Finding the biaxial strain in the (001) plane that gives NaLiH2 (P4/mmm) a chosen minimum direct gap

For NaLiH2 (P4/mmm), we search for the biaxial strain in the (001) plane that brings the minimum direct gap to 3.82 eV, allowing a deviation of 0.01 eV. All runs use PBEsol in GPAW. Only the following settings are available for runs: -2, -1, 0, +1 and +2 %.

The run at +2 % comes first and gives 3.70 eV. An initial calculation at the limit of the range gave a value below the target. Only settings in one direction are therefore left, and +1 % follows with 3.72 eV. Not far enough yet. The next setting along the same direction is 0 %, and it gives 3.75 eV. A straight line through the last two runs reaches the target at about -2.3 %. The nearest available setting is -2 %, which gives 3.82 eV. We have reached the target of 3.82 eV within the tolerance, which ends the search.